Finding a desired density of states near the Fermi level among crystals that contain yttrium

This search covers 10 crystals that contain yttrium. We seek a density of states near the Fermi level of 0.555 states/eV per atom within 0.040 states/eV per atom. Each candidate is calculated in turn with PBEsol in GPAW 26.7.0.

Earlier calculations provide the following values of mean nearest-neighbour distance.

```
candidate  structure  mean nearest-neighbour distance (Å)
YNi5          P6/mmm                                2.459
YTl        CsCl type                                3.226
YNb             R-3m                                3.155
YSn3           Fm-3m                                3.253
YH3            Fm-3m                                2.203
YGaTe2H2        Pmm2                                2.310
YCdAg2       Heusler                                2.968
Y3ScCu4        Im-3m                                2.924
YNbMo4         F-43m                                2.815
Y4BiAsO4        C2/m                                2.424
```

In earlier results for crystals that contain yttrium, a higher density of states near the Fermi level mostly comes with a larger mean nearest-neighbour distance. Candidates are chosen with this in mind.

For YTl, the first candidate, the density of states near the Fermi level is 0.680 states/eV per atom. Too high, so a crystal with a smaller mean nearest-neighbour distance is tried: YNb, at 3.155 Å, which gives 1.247 states/eV per atom. The result for YNb moved away from the target, against the rule of thumb. So mean nearest-neighbour distance is not all that counts. The search goes on. Since the value is too high, we try Y4BiAsO4. Its mean nearest-neighbour distance of 2.424 Å is smaller. The result is 0.132 states/eV per atom. A straight line gives about 2.701 Å for the mean nearest-neighbour distance. Among the remaining crystals, YNbMo4 (2.815 Å) is nearest. The result is 0.551 states/eV per atom. This crystal is the one sought, and the search stops.